## InN (wurtzite): finding the pressure for a given density

Search for the pressure that brings the density of InN (wurtzite) to 6.92 g/cm³, within 0.04 g/cm³. The values are calculated with PBEsol in VASP. Only the following settings are available: 0, 5, 10, 15 and 20 GPa.

The first run is at 15 GPa. It gives 7.55 g/cm³. Because pressure raises the density and the current value is too high, the next setting to try is 5 GPa. This yields 7.14 g/cm³.

Draw a straight line through the last two results. It meets the target at roughly -0.4 GPa. Next run: 0 GPa, giving 6.90 g/cm³. That meets the tolerance, and the search stops after three runs.